Finding a crystal with a given ionisation energy among films that contain arsenic

The aim is to find which of 10 films that contain arsenic has an ionisation energy of 4.793 eV, within 0.070 eV. The ionisation energy is calculated with r2SCAN in the unnamed code, one candidate at a time. Previous calculations supply the mean nearest-neighbour distance of all candidates, as shown in the table below.

| candidate | crystal structure | film | mean nearest-neighbour distance (Å) |
|---|---|---|---|
| Nb4As3P(010) | Cm | 3.4 Å | 2.462 |
| SrMg2As2(10-11) | P-3m1 | 10.1 Å | 2.739 |
| NiAsP(010) | Pca2_1 | 5.6 Å | 2.216 |
| Ga3As2P(100) | I-4m2 | 6.0 Å | 2.395 |
| RbPb2AsBr2(11-20) | P-6m2 | 6.4 Å | 3.036 |
| AlGaAsP(010) | Cm | 5.9 Å | 2.363 |
| Ga2SbAs(110) | – | 9 Å, As at the surface | 2.518 |
| Al3As2P(11-20) | P3m1 | 7.9 Å | 2.381 |
| AlInBiAs(11-20) | R3m | 20.1 Å | 2.570 |
| SrCuAs(11-20) | P6_3/mmc | 4.2 Å | 2.528 |

Among films that contain arsenic, a larger mean nearest-neighbour distance has mostly gone together with a lower ionisation energy in earlier results, and the search uses this as a guide.

Starting with Nb4As3P(010), we obtain 4.888 eV. As the result exceeds the target, we turn to a crystal with a larger mean nearest-neighbour distance, namely Ga2SbAs(110) (2.518 Å), which yields 4.838 eV. This crystal is therefore the one that was looked for, and the search ends here.